Calculations with PET-OMat-S in UPET 0.3.1 are used to find the share of Lu replaced by Sc that brings the volume per atom of LuOs2 (P6_3/mmc) to 17.256 Å³, within 0.040 Å³. Calculations can be done at 0, 25, 50, 75 and 100 % and at no other setting.

At 75 %, the first run gives 17.043 Å³. With the value too low and the direction unknown after one run, the next run is at 100 %. It yields 16.847 Å³. By a linear estimate from the last two runs, the target lies at about 48 %. The next run is at 50 %, the nearest available setting, and gives 17.239 Å³. The search ends here, after three runs: 50 % gives 17.239 Å³, close enough to 17.256 Å³.